### Biaxial strain in the (0001) plane and the volume per atom of Ga7As3P4 (R3)

The aim of this series of runs is to find the biaxial strain in the (0001) plane at which the volume per atom of Ga7As3P4 (R3) reaches 21.320 Å³, within 0.020 Å³. Each run is a PBEsol calculation in the unnamed code. Runs can be carried out at -0.5, 0, +0.5 and +1 % and at no other settings.

The initial run is made at +1 % and gives 21.472 Å³. The result up to here was too high. Given that stretching a crystal usually gives it more volume, the appropriate next setting was +0.5 %, and it gave 21.307 Å³. The result falls within the tolerance around the target 21.320 Å³, which ended the search after two runs.